A series of LDA calculations with the unnamed code was used to identify the strain along [110] under uniaxial stress at which the transverse strain of NaIO4 (I4_1/a) comes to -0.38 %, within 0.07 %. Calculations are available only at the following settings: -2.4, -1.2, +1.2 and +2.4 %.

An initial calculation at -1.2 % yields 0.37 %. It is known that a crystal that is stretched in one direction usually shrinks across it. As the value so far was too high, the search moved to +2.4 %, where the result was -0.65 %. From a linear estimate based on the last two runs, the target should be reached near +1.4 %. The run at +1.2 %, the nearest available setting, gives -0.33 %. The result is within the tolerance, so no further runs were required.

The complete set of runs is given in the following table, ordered as they were performed.

```
strain (%)	transverse strain (%)
-1.2	0.37
2.4	-0.65
1.2	-0.33
```